For LiHfTiBiO6 (F-43m), the goal is a volume per atom of 12.098 Å³ within 0.030 Å³, and PBEsol calculations in Quantum ESPRESSO 7.5 are used to find the pressure that achieves it. Only the settings 0, 3, 6, 9 and 12 GPa were available for the calculations, and any answer must be drawn from them.

At 0 GPa, the initial run gives 12.287 Å³. The value so far was too high. Because pressure lowers the volume per atom, the next run used 6 GPa, which gave 11.923 Å³. The straight line through the two latest points crosses the target at about 3.1 GPa, and the nearest available setting, 3 GPa, yields 12.098 Å³. This meets the target of 12.098 Å³ within the tolerance, and the search stops.